My aim is a crystal among 13 crystals that contain silicon with a mean nearest-neighbour distance of 1.91 Å, give or take 0.02 Å. I run PET-OMat-S calculations in UPET for one candidate after another.

For every candidate I already have the mean atomic mass, given in this table.

```
candidate           mean atomic mass (u)
NbW2SiGe5 (Cm)                     94.65
TiWSi2Ge2 (Amm2)                   72.19
SiGe3 (C2/m)                       61.49
Cr2Si (P-3m1)                      44.03
ZrHfTi2Si4Ge4 (P2)                 64.03
ZrTi2NbSi4 (Pm)                    49.03
ZrHf2TiSi4 (Pmm2)                  76.05
Si3Ge2SnC2 (Pm)                    46.53
HfNiSi2Ge2 (C2)                    73.10
LaCeAl2Si2 (Imm2)                  64.86
Co3SiGe (P-6m2)                    55.50
Ta4SiC3 (Pm-3m)                    98.49
ZrSi5C6 (P3m1)                     25.31
```

Earlier results for crystals that contain silicon show that those with a higher mean atomic mass mostly have a larger mean nearest-neighbour distance, and I used this to guide my choice. Starting with Ta4SiC3, I get 2.33 Å for the mean nearest-neighbour distance. The value is above the target. I therefore chose ZrHfTi2Si4Ge4, with its lower mean atomic mass of 64.03 u, and got 2.62 Å. Against the rule of thumb, ZrHfTi2Si4Ge4 took the result further from the target. The mean atomic mass is clearly not the only factor, and the search goes on. Since the result is too high, I moved to ZrSi5C6, whose mean atomic mass is lower at 25.31 u. The result is 1.92 Å. I therefore ended the search here, since this is the crystal I set out to find.